I sought the biaxial strain in the (001) plane at which the mean nearest-neighbour distance of AlInAsP (Pmm2) comes to 2.4672 Å with a tolerance of 0.0030 Å, running PET-OMat-S calculations in UPET 0.3.1 at several settings. Calculations are available only at the following settings: -3, -1.5, 0, +1.5 and +3 %.

A first calculation at 0 % yields 2.4756 Å. It is known that stretching a crystal usually moves its atoms apart. With the current value too high, this points me towards -1.5 %, where the result is 2.4624 Å. Since the results for -1.5 % and 0 % enclose the target of 2.4672 Å and no setting lies between these two, the search cannot go further, although neither result is within the tolerance. A linear estimate puts the target at about -1.0 %. The best available setting is -1.5 %, with 2.4624 Å.